The aim here is to find the biaxial strain in the (0001) plane for which Zr3Si3N8 (R3) has a strain normal to the plane of -0.59 %, within 0.10 %, using r2SCAN calculations in VASP 6.6.1. Runs are limited to -2.4, -1.2, +1.2 and +2.4 %, and no intermediate settings are available.

Starting at -1.2 %, we obtain 0.66 %. Physically, a crystal that is stretched in a plane usually gets thinner across it. As the value so far is too high, the next run was made with +2.4 %, which yields -1.33 %. The last two results define a straight line that meets the target at about +1.1 %. At +1.2 %, the nearest setting available, the value is -0.64 %. With this, the target of -0.59 % is met within the tolerance, and the search stops here.